Which of 12 crystals that contain tantalum has a density of states near the Fermi level of 0.36 states/eV per atom within 0.03 states/eV per atom? Density of states near the Fermi level is calculated one candidate at a time with HISS in the unnamed code.

Known mean atomic mass of each candidate:

```
candidate  structure  mean atomic mass (u)
HfTaCN           R3m                 96.36
Hf2TaN          Cmmm                137.98
ZrTaSi          Fmmm                100.09
TaAlNi2      Heusler                 81.33
Ta2S5           Cmmm                 74.60
HfTa2SiC4       P3m1                 77.06
TaNbCN           R3m                 74.97
TaNbSi          Fmmm                100.65
TiTaW2       Heusler                149.12
TiTa2N        P4/nmm                105.94
Ta2V          I4/mmm                137.61
TaMoSi         P-62m                101.66
```

Previous results for crystals that contain tantalum mostly pair a higher mean atomic mass with a higher density of states near the Fermi level, and candidates are chosen accordingly. For Ta2V, the first candidate, density of states near the Fermi level is 1.10 states/eV per atom. Above the target, so a lower mean atomic mass is tried next. Ta2S5, at 74.60 u, gives 0.16 states/eV per atom. A straight line through the last two results puts the target at a mean atomic mass of about 88.01 u. Nearest among those left is TaAlNi2 (81.33 u), giving 0.32 states/eV per atom. Below the target, so a higher mean atomic mass is tried next. HfTaCN, at 96.36 u, gives 0.23 states/eV per atom. The result for HfTaCN runs against the rule of thumb, showing that more than mean atomic mass matters. The search continues. Since the result falls short, the next pick has a higher mean atomic mass: TiTa2N at 105.94 u, yielding 0.36 states/eV per atom. Match found after five runs: this crystal meets 0.36 states/eV per atom within tolerance.